Finding the strain along [001] under uniaxial stress that gives Ba2GeO4 (I4/mmm) a target minimum direct gap

At which strain along [001] under uniaxial stress does the minimum direct gap of Ba2GeO4 (I4/mmm) reach 3.598 eV, within 0.010 eV? Calculations with r2SCAN in the unnamed plane-wave code answer this. Calculations are available only at the following settings: -1, 0, +1 and +2 %.

The first run, at 0 %, gives 3.571 eV. The value is below the target, but the direction is not yet known, so we try -1 %. This gives 3.634 eV. The search ends without a match. Settings -1 % and 0 % are neighbours, and their results enclose the target of 3.598 eV, yet both miss the tolerance. Closest is 0 % at 3.571 eV. Linear interpolation places the target near -0.4 %.